**The volume per atom of CdCu2SiTe4 (I-42m) as a function of pressure**

At what pressure would the volume per atom of CdCu2SiTe4 (I-42m) reach 24.5 Å³, within 0.1 Å³? Calculations with PBEsol in VASP 6.6.1 were used to find out. Only a fixed set of settings was available for the simulations: 0, 2, 4 and 8 GPa.

The search began at 4 GPa, which gave 25.7 Å³. The value so far was too high. Since pressure lowers the volume per atom, the next run used 8 GPa, which gave 24.5 Å³. With that, the target of 24.5 Å³ was met, and the search stopped.